# Tuning the basal-plane Drude plasma energy of W (bcc) by biaxial strain in the (001) plane

Problem: find the biaxial strain in the (001) plane for which the basal-plane Drude plasma energy of W (bcc) equals 7.3 eV within a tolerance of 0.1 eV. Calculations use r2SCAN in the unnamed code. Consider only -3, -1.5, +1.5 and +3 %, since runs at any other setting are not possible here.

We begin at +3 % and obtain 7.0 eV. The first value is too low, and it was obtained at an end of the range. Only one direction is left. Setting -1.5 % gives 7.7 eV. The line through the two most recent results meets the target at roughly +1.1 %. Rounded to an available setting, this is +1.5 %, giving 7.3 eV. Since this agrees with the target 7.3 eV within the tolerance, the search stops here.